The task is to find, among 10 crystals that contain sodium, a crystal with an elastic constant C13 of 12.9 GPa. The tolerance is 3.0 GPa. The calculations use MACE-MPA-0 in MACE 0.3.16, one candidate at a time. The table below gives the formation energy for each candidate. These values come from earlier calculations.

| candidate | formation energy (eV/atom) |
|---|---|
| NaTi2AsC (P4mm) | -0.39 |
| Na5Au3O4 (I4/mmm) | -0.97 |
| Na2Li2TaNb3O12 (R3) | -2.66 |
| Na3AgO2 (R-3c) | -1.05 |
| NaTaO3 (R3c) | -2.81 |
| Na2SeO (P31m) | -1.06 |
| Na5Ag3O4 (I4/mmm) | -0.93 |
| NaCrS2 (R-3m) | -0.94 |
| NaLiIr2O6 (R3) | -1.18 |
| Na2Li4InSb (R-3m) | -0.35 |

Among crystals that contain sodium, a higher formation energy mostly goes with a lower elastic constant C13. Earlier results show this. We use it to choose the next candidate.

First, Na5Au3O4 is calculated. Its elastic constant C13 is 22.6 GPa. The result is too high. The search moves to a higher formation energy. The next candidate is Na5Ag3O4, at -0.93 eV/atom. It yields 14.7 GPa. This crystal meets the target within the tolerance. No further candidates are needed.